Locating a prescribed maximum atomic spin moment among crystals of space group I4/mmm

We seek, among 12 crystals of space group I4/mmm, one whose maximum atomic spin moment is 6.70 μB within 0.20 μB, calculating the maximum atomic spin moment of one candidate at a time with PBE+U in VASP 6.6.1. Earlier calculations give the following values of volume per atom for the candidates.

| candidate | volume per atom (Å³) |
|---|---|
| RbNa2Ni2F7 | 13.7 |
| Eu2Ru5Ge9 | 17.1 |
| Ba5Cr2BiO10 | 16.3 |
| CsNa2Ni2F7 | 14.2 |
| K3Mn2F7 | 16.5 |
| K3CoF6 | 17.4 |
| Eu6Zr2Hf3S16 | 25.0 |
| Sr2Ca2Cr3O10 | 11.9 |
| Rb2FeCuF6 | 16.1 |
| KNa2Ni2F7 | 13.4 |
| Sr5Fe2MoO10 | 14.9 |
| Sr5Ni2BiO10 | 14.4 |

For crystals of space group I4/mmm, earlier results indicate that volume per atom and maximum atomic spin moment mostly rise together: a larger volume per atom usually means a larger maximum atomic spin moment. The next candidate is picked on this basis.

1. First candidate: K3CoF6, with a maximum atomic spin moment of 3.27 μB.
2. Since the last result is too low, the next candidate has a larger volume per atom: Eu6Zr2Hf3S16, at 25.0 Å³, giving 6.74 μB.

This meets the target of 6.70 μB, so the search ends with this crystal.